Selecting from crystals that contain silicon by band gap

The candidates are 9 crystals that contain silicon. The goal is a band gap of 3.163 eV, within 0.100 eV. Each candidate is calculated separately with SCAN in VASP 6.6.1. The structures used here come from a prior relaxation with PBEsol. The following table lists the mean atomic mass of the candidates, which is already known.

\begin{tabular}{lrr}
\hline
candidate & structure & mean atomic mass (u) \\
\hline
WSiGe & I4mm & 94.85 \\
Zr3SiO8 & P2/m & 35.81 \\
SiGeO4 & I4\_1md & 27.45 \\
Zr5SiN8 & F-43m & 42.59 \\
PdPtSiGe & Pm & 100.55 \\
TiPdPt2Si3Ge & Pm & 87.67 \\
Si5SnC6 & P3m1 & 27.60 \\
HfMnSi2Pb2 & C2/m & 117.33 \\
Si11Ge & P3m1 & 31.80 \\
\hline
\end{tabular}

Earlier results cover crystals that contain silicon. They show that a higher mean atomic mass mostly comes with a smaller band gap. The workflow uses this to pick candidates.

Candidate one is PdPtSiGe. It yields 0.000 eV. The value falls short of the target. A crystal with a lower mean atomic mass is chosen next: SiGeO4, at 27.45 u. It gives 3.697 eV. The last two results define a straight line in mean atomic mass. This line meets the target near 38.01 u. Zr3SiO8 is nearest to that, at 35.81 u, and gives 3.195 eV. The target of 3.163 eV is met by this crystal. The search stops after three runs.